# Finding the biaxial strain in the (001) plane at which ScTi3N4 (Pm-3m) reaches a target in-plane stress

For ScTi3N4 (Pm-3m), which biaxial strain in the (001) plane brings the in-plane stress to −13.989 GPa? We accept a result within 1.000 GPa. Calculations are done with PBE, using VASP 6.6.1. Only -2, -1, +1 and +2 % can be used as settings.

At +1 %, the first run gives 5.704 GPa. We try −1 % next, because the value is too high and more stretching needs more tensile stress. The run gives −6.443 GPa. Draw a straight line through the last two points. It hits the target near −2.2 %. The next run is at −2 % and gives −13.587 GPa. This meets the target of −13.989 GPa. The search took three runs.